Task: among 10 crystals of two elements, identify one whose Debye temperature is 411 K to within 20 K. The Debye temperature is obtained with PBE calculations in GPAW, one crystal at a time. Known values of mean atomic mass for the candidates:

| candidate | structure | mean atomic mass (u) |
|---|---|---|
| LuH2 | fluorite | 59.00 |
| CuRh3 | Cu3Au type | 93.07 |
| NaF | rock salt | 20.99 |
| PdPt3 | Cu3Au type | 172.91 |
| HfBe5 | P6/mmm | 37.26 |
| TiAl2 | I4/mmm | 33.94 |
| CdTe | rock salt | 120.00 |
| CO2 | P4_12_12 | 14.67 |
| Ag3Au | Cu3Au type | 130.15 |
| SnC3 | P-4m2 | 38.69 |

Among crystals of two elements, a higher mean atomic mass has mostly gone with a lower Debye temperature in earlier results, and we use this to choose. First, Ag3Au: 195 K. Below target, so the next candidate has a lower mean atomic mass. This is CuRh3, at 93.07 u, giving 397 K. This crystal therefore meets the requirement, which ends the search.